Calculations with AM05 in SIESTA were used to find at which thickness of a film with (100) faces the density of states near the Fermi level of YRu2P2 (I4/mmm) came to 0.568 states/eV per atom, within 0.004 states/eV per atom. Before these calculations, all structures were relaxed with PBEsol. The calculations could be set up only at the following settings: 4, 6, 8 and 10 Å.

The starting point was 8 Å, where the value came out as 0.558 states/eV per atom.

The value was below the target. With only one run the direction was unknown, so a second run followed at 4 Å, giving 0.773 states/eV per atom.

The runs at 4 Å and 8 Å bracketed the target. A run at 6 Å, between the two, gave 0.567 states/eV per atom.

The result matched the target of 0.568 states/eV per atom within the tolerance, and no further runs were made.